For Hg3Te2Se (I-4m2), we look for the pressure that gives a density of 8.49 g/cm³ (within 0.05 g/cm³). Calculations with Stillinger-Weber in LAMMPS will tell us. We can only run the calculation at a fixed set of settings. These are 0, 2, 4 and 6 GPa.

Our starting point is 0 GPa. There the value is 8.15 g/cm³. Physics tells us that pressure raises the density. The value is too low, so we step to 4 GPa. The result is 8.82 g/cm³.

Draw a straight line through the last two runs. It reaches the target at about 2.0 GPa. The nearest available setting is 2 GPa. It gives 8.50 g/cm³. The result lies within the tolerance. The search is over after three runs.